optB88-vdW calculations in CP2K, one candidate at a time, seek a band gap of 0.690 eV (within 0.040 eV) among 13 sheets that contain zirconium. For each candidate, the mean nearest-neighbour distance from earlier calculations is as follows.

\begin{tabular}{lrr}
\hline
candidate & form & mean nearest-neighbour distance (Å) \\
\hline
ZrTe2 & single layer & 2.928 \\
ZrHfTe2Se2 & 2 layers & 2.763 \\
ZrNbTe2S2 & single layer & 2.633 \\
ZrSnSe4 & single layer & 2.735 \\
ZrHfSnSe6 & single layer & 2.674 \\
ZrHfSe2S2 & 2 layers & 2.598 \\
ZrHf4TiS12 & single layer & 2.512 \\
Zr2HfTiSe8 & single layer & 2.644 \\
ZrO2 & single layer & 2.129 \\
Zr3Te2Se3S & single layer & 2.706 \\
ZrSe2 & single layer & 2.712 \\
Zr2PtSnS8 & single layer & 2.489 \\
ZrS2 & parallel, S over a deeper S & 2.578 \\
\hline
\end{tabular}

The choice is guided by earlier results for sheets that contain zirconium: where the mean nearest-neighbour distance is larger, the band gap is mostly smaller.

The first candidate is Zr3Te2Se3S, with a band gap of 0.000 eV.

Too low, hence a smaller mean nearest-neighbour distance. ZrHfSe2S2, at 2.598 Å, gives 0.712 eV.

The value falls inside the tolerance, so the search stops with this crystal.